The aim is the share of F replaced by O at which MgF2 (rutile) has a distance to the site's neighbours of 1.9916 Å, within 0.0030 Å. Runs with r2SCAN in the unnamed code are used to find it. Runs are available only at 0, 3.12, 6.25 and 12.5 %.

The search starts at 6.25 %, which gives 2.0352 Å. With the result too high and only one run so far, a second is made at 12.5 %: 2.0412 Å.

The value moved away from the target. A run at 0 %, in the opposite direction, gives 1.9899 Å. The target of 1.9916 Å is met within the tolerance, and the search is complete. Interpolation between the results gives about 0.23 % for exactly 1.9916 Å.